**Finding the biaxial strain in the (0001) plane that gives SrMgSe2 (R-3m) a target minimum direct gap**

Using Quantum ESPRESSO 7.5 at the PBEsol level, we search for the biaxial strain in the (0001) plane that brings the minimum direct gap of SrMgSe2 (R-3m) to 2.28 eV within 0.02 eV. We considered exclusively the values -2.25, -1.5, -0.75 and 0 %.

Initially, at 0 %, the value is 2.25 eV.

An initial calculation at the limit of the range gave a value below the target. Only settings in one direction are therefore left, and −0.75 % follows with 2.33 eV. The search ends without a match. Results for −0.75 % and 0 %, which are adjacent settings, bracket the target of 2.28 eV, but both fall outside the tolerance. Of the two, 0 % comes closest at 2.25 eV. Linear interpolation places the target near −0.28 %.